## Search among crystals that contain germanium for a target volume per atom

This entry searches 12 crystals that contain germanium for one with a volume per atom of 28.09 Å³, within 0.60 Å³. Candidates are calculated one by one with r2SCAN in GPAW. The mean atomic mass of each candidate is already known:

| candidate | structure | mean atomic mass (u) |
|---|---|---|
| VW2Si4Ge2 | C2/m | 75.1 |
| Ti4Si3Ge | P2/m | 43.5 |
| SiGe3 | P6_3mc | 61.5 |
| Ti6Nb2Si7Ge | Pmmm | 46.4 |
| GeSn2Pb3 | Cm | 155.3 |
| Ge2TeS | Cm | 76.2 |
| VMo2Si5Ge | Cm | 50.7 |
| Al3Ge2 | P4/mbm | 45.2 |
| GeO2 | Fd-3m | 34.9 |
| Si3Ge | Cmcm | 39.2 |
| BaGe2 | CdI2 type | 94.2 |
| Si5Ge6Pb | P3m1 | 65.3 |

For crystals that contain germanium, mean atomic mass and volume per atom mostly rise together: a higher mean atomic mass, a larger volume per atom. This guides which candidate comes next.

1. Run 1 is GeO2. Its volume per atom comes out as 21.05 Å³.
2. The result is below the target. VW2Si4Ge2 has a higher mean atomic mass (75.1 u) and is tried next. It gives 13.76 Å³.
3. The result for VW2Si4Ge2 moved away from the target, against the rule of thumb. So the mean atomic mass is not all that counts. The search goes on. As the value is too low, GeSn2Pb3 is calculated next, its mean atomic mass being higher at 155.3 u. The result is 35.97 Å³.
4. Too high, so the search moves to a lower mean atomic mass. BaGe2 has 94.2 u and gives 28.07 Å³.

That matches 28.09 Å³. Search done after four runs.